# Finding the biaxial strain in the (001) plane that gives Ni5Pt3Si5Ge3 (Pm) the wanted volume per atom

We look for the biaxial strain in the (001) plane that gives Ni5Pt3Si5Ge3 (Pm) a volume per atom of 13.595 Å³, within 0.009 Å³, using PBEsol calculations in VASP 6.6.1. For this exercise, the available settings are limited to 0, +0.5, +1 and +1.5 %.

Starting at 0 %, the result is 13.530 Å³.

So far the result is too low, and it is known that stretching a crystal usually gives it more volume. The search therefore continues with +0.5 % and obtains 13.589 Å³. With this, the result is within the tolerance and we stop after two runs.